Target for MgO (rock salt): minimum direct gap of 3.687 eV, tolerance 0.009 eV. The setting varied is thickness of a film with (001) faces. Calculations use PBEsol in GPAW. Runs are possible only at 6.3, 8.4, 10.5 and 12.6 Å.

Run 1: 6.3 Å, result 3.541 eV. Run one sat at the edge of the available settings and came out too low. With one side left to search, 8.4 Å is next. Result: 3.631 eV. Still short of the target. Further on, at 10.5 Å: 3.681 eV. Done: 3.681 eV at 10.5 Å. Three runs in all.